At which share of As replaced by P does the volume per atom of GaInAs2 (Amm2) reach 23.96 Å³, within 0.10 Å³? Calculations with PBE in the unnamed code answer this. The data set covers 0, 12.5, 62.5, 87.5 and 100 % and no other settings.

The search begins at 12.5 %, with a result of 26.14 Å³. This is above the target, and the direction is not yet known. The next run is at 62.5 % and gives 24.62 Å³.

By a straight line through the last two points, the target lies at about 84 %. Nearest setting: 87.5 %. Result: 23.89 Å³. The result is within the tolerance, so no further run is needed.